The goal is the share of Ga replaced by Al that brings the lattice parameter b of Ga8SbP7 (Cm) to 3.9592 Å, within 0.0040 Å. We calculate with GFN1-xTB in tblite. A run is possible at 0, 12.5, 62.5, 75 and 100 %, and at no setting in between or beyond.

Starting at 100 %, the calculation gives 3.9415 Å. The search opens at the extreme setting, and the result falls short of the target. Settings on one side are all that is left, and the next run, at 62.5 %, yields 3.9680 Å.

The last two runs, joined by a straight line, point to about 75 %. The closest available setting, 75 %, gives 3.9592 Å. The result is close enough to the target, and no further run is needed.